### Search among crystals of two elements for a crystal with a prescribed transverse speed of sound

Among 11 crystals of two elements, we searched for one with a transverse speed of sound of 2.39 km/s, within 0.10 km/s, calculating one candidate at a time with CP2K at the PBE level. The table below gives the known mean atomic mass for all candidates.

| candidate | mean atomic mass (u) |
|---|---|
| TaV2 (cubic Laves) | 94.28 |
| ScBi (rock salt) | 126.97 |
| Si5Sn (P3m1) | 43.19 |
| FeP2 (Pnnm) | 39.26 |
| CdS (wurtzite) | 72.23 |
| Cu3Pd (Cu3Au type) | 74.26 |
| PtSi (Pnma) | 111.58 |
| NbRh3 (Cu3Au type) | 100.41 |
| Ge3Sn (P-4m2) | 84.15 |
| GaN (zinc blende) | 41.87 |
| AlP (zinc blende) | 28.98 |

For crystals of two elements, earlier results indicate that the transverse speed of sound is mostly lower where the mean atomic mass is higher. We use this to guide the choice.

We began with NbRh3, whose transverse speed of sound comes out as 3.67 km/s.

The value lies above the target, and the next candidate, ScBi, has a higher mean atomic mass of 126.97 u. It yields 2.01 km/s.

On a linear estimate, the target should be met at a mean atomic mass near 120.89 u. PtSi, with a mean atomic mass of 111.58 u, is the nearest of the remaining crystals and gives 2.43 km/s.

This matches the target of 2.39 km/s within the tolerance, so this crystal is the one in question.